Suppose we need a crystal with an electron affinity of 3.488 eV, within 0.050 eV, and we have 12 films that contain gallium to choose from. The electron affinity is calculated with r2SCAN in VASP, one candidate at a time. Before we start, it helps to look at what earlier calculations tell us. The following table gives the mean nearest-neighbour distance for each candidate.

```
candidate           crystal structure    film  mean nearest-neighbour distance (Å)
Al4GaSb5(100)                    Imm2   6.5 Å                                 2.66
GaIn4As5(11-20)                   R3m   6.4 Å                                 2.58
GaCuS2(110)                     I-42d   7.5 Å                                 2.23
Ga3Sb2P(100)                     Imm2   6.2 Å                                 2.45
Al2GaSb3(010)                    Imm2  13.1 Å                                 2.66
Ga2In3As3P2(11-20)                R3m   6.2 Å                                 2.48
Al2Ga3Sb5(100)                   Imm2   8.7 Å                                 2.65
GaInAsN(11-20)                    R3m   3.6 Å                                 2.09
Al2GaAsP2(11-20)                 P3m1   3.9 Å                                 2.30
Ga2O3(0001)                      R-3c   9.0 Å                                 1.88
YAl2GaN4(010)                    C2/m   7.7 Å                                 2.00
Ga4CdAs4S(11-20)                  R3m   4.0 Å                                 2.37
```

To choose among the candidates, we rely on earlier results for films that contain gallium. In those, a larger mean nearest-neighbour distance has mostly been accompanied by a larger electron affinity.

A first calculation for GaCuS2(110) gives 3.686 eV. This is too high, so we next try a crystal with a smaller mean nearest-neighbour distance: GaInAsN(11-20), whose mean nearest-neighbour distance is 2.09 Å. It gives 3.776 eV. For GaInAsN(11-20) the rule of thumb fails, since the value moved away from the target. We keep in mind that the mean nearest-neighbour distance is not all that counts and continue. To bring the value down toward the target, we pick a crystal with a smaller mean nearest-neighbour distance, namely Ga2O3(0001) with 1.88 Å. It yields 3.529 eV. That is close enough to 3.488 eV, which makes this crystal the one we wanted. We needed three runs to find it.